# Lattice parameter c of InN (wurtzite) tuned by share of In replaced by Cd

Goal: a lattice parameter c of 5.7368 Å (within 0.0040 Å) for InN (wurtzite), to be reached by adjusting the share of In replaced by Cd. All runs used PBEsol in VASP. The runs were limited to 0, 5.56, 12.5 and 25 %. No other settings were possible.

Started at 5.56 %. Result: 5.7299 Å. Too low. With only one point the direction was not known, so a second run followed at 25 %, giving 5.7893 Å. Since the target fell between the runs at 5.56 % and 25 %, a run at 12.5 % was made next. Result: 5.7393 Å. The search ended here, since the result was inside the tolerance. Total: three runs.